I ask at which share of Ni replaced by Al the Young's modulus of Ni (fcc) reaches 87.2 GPa, within 3.0 GPa, and answer it with PBE calculations in CP2K 2026.2. The available settings are limited to 0, 25, 75 and 100 %. No other settings can be run.

Beginning with 75 %, I get 96.3 GPa. That is too high, and one run does not show which way to go, so I make a second run at 100 %. It gives 87.8 GPa. With this value inside the tolerance, the search is complete after two runs.